Question: at which biaxial strain in the (010) plane does the band gap of AlAgSeS (Cc) reach 2.46 eV, within 0.01 eV? Calculations with HSE06@PBE in GPAW answer it. Relaxation of the structures was done first, with PBE. Runs are possible only at the following settings: -1.5, -0.75, 0, +0.75 and +1.5 %.

The first run, at -0.75 %, gives 2.55 eV. Since the value is too high and the direction is not yet known, the next run is at -1.5 %. It gives 2.58 eV. A linear estimate from the last two runs gives about +1.50 %. The next run uses the nearest setting, +1.5 %, and gives 2.46 eV. This matches the target of 2.46 eV within the tolerance, so the search ends after three runs.